WMo3Te8 (Pm): share of Te replaced by S required for a given density

The share of Te replaced by S is sought at which the density of WMo3Te8 (Pm) comes to 8.425 g/cm³, within 0.100 g/cm³. The density is calculated with LDA in SIESTA 5.4.2. Given: calculations can be carried out at 0, 12.5, 87.5 and 100 % and at no intermediate or further setting.

Run 1 (87.5 %): 6.244 g/cm³. Since the value is too low and one run cannot show the direction, the next run is at 12.5 %. It gives 8.111 g/cm³. The step helped but fell short. Going further, to 0 %, gives 8.382 g/cm³. The result lies within the tolerance around the target 8.425 g/cm³. The search stops after three runs.